Searching among crystals that contain lutetium for a crystal with a prescribed longitudinal speed of sound

We search 9 crystals that contain lutetium for a crystal with a longitudinal speed of sound of 5.5 km/s, accepting deviations up to 0.1 km/s. Each candidate is calculated separately with MACE-MPA-0 in MACE. The table below gives the known mean atomic mass of all candidates.

```
candidate            mean atomic mass (u)
LuAl3 (P6_3/mmc)                    63.98
LuYAl2O6 (P-3m1)                    41.38
Lu3YZr4Hf8 (P-6m2)                 150.41
EuLu3Cd2Hg2 (P-4m2)                162.86
LuYS3 (R32)                         72.01
LuNbO4 (P2_1)                       55.31
LuYTa2O8 (C2)                       62.81
Lu2NbAlO7 (Cm)                      52.89
Lu2Se2S (P-6m2)                    107.99
```

Since earlier results for crystals that contain lutetium show a lower longitudinal speed of sound mostly accompanying a higher mean atomic mass, this relation serves as a guide in the search.

The search starts with LuAl3, whose longitudinal speed of sound is calculated to be 4.5 km/s. To raise the value toward the target, a crystal with a lower mean atomic mass is chosen next: Lu2NbAlO7, at 52.89 u, which gives 5.5 km/s. The crystal therefore matches the target within the tolerance and is the one the search was looking for.